At what strain along [0001] under uniaxial stress does the band gap of AlBAsN (R3m) reach 1.06 eV, within 0.01 eV? Calculations with HSE06 in VASP 6.6.1 answer this. The geometry was not relaxed here. That step used PBEsol beforehand. Each run must use one of the listed settings. These are -3, -2, -1 and 0 %.

At -3 %, the first run gives 1.21 eV. Because the first run sat at the end of the range and came out too high, only one side can be searched. -2 % is tried next. It yields 1.13 eV. The linear estimate from the last two runs is -1.1 %. Nearest to that is -1 %, which gives 1.06 eV. It meets the tolerance. In total the search took three runs.